Searching crystals that contain titanium for a given formation energy

Target: a formation energy of -2.0636 eV/atom, within 0.1000 eV/atom. Candidates: 15 crystals that contain titanium. Each is calculated in turn with PBEsol, using GPAW 26.7.0. The mean nearest-neighbour distance of each candidate is known from earlier calculations and listed below.

```
candidate    structure  mean nearest-neighbour distance (Å)
Ti2NbRu3        P4/mmm                                 2.65
TiNb2VSe8         C2/m                                 2.51
Ti3MoSi4            Pm                                 2.46
Ti3MoC4         I4/mmm                                 2.14
TiH2            I4/mmm                                 1.90
TiTa2N          P4/nmm                                 2.21
Zr2HfTiO8        P-4m2                                 2.03
TiRuO4          I4_1md                                 1.91
TiMoSi2          P-6m2                                 2.57
Ti2Nb2Cu5Ag       P4mm                                 2.61
Ti2Cu3          P4/nmm                                 2.56
TiCu2W            P4mm                                 2.59
TiIrRu2         P4/mmm                                 2.68
SrTiO3            Amm2                                 2.08
TiVGe2            Pmmm                                 2.56
```

In earlier results for crystals that contain titanium, mean nearest-neighbour distances and formation energies mostly rise together. A larger mean nearest-neighbour distance thus suggests a higher formation energy.

For TiNb2VSe8, the first candidate, the formation energy is -0.7606 eV/atom. Too high, so next a crystal with a smaller mean nearest-neighbour distance: Ti3MoC4, at 2.14 Å. It gives -0.7396 eV/atom. Ti3MoC4 does not follow the guide, as its result moved away from the target. So more than mean nearest-neighbour distance matters, and the search continues. Since the value is too high, the next candidate has a smaller mean nearest-neighbour distance: TiRuO4, with 1.91 Å. Result: -2.0514 eV/atom. The search is over: this is the crystal sought. Total: three runs.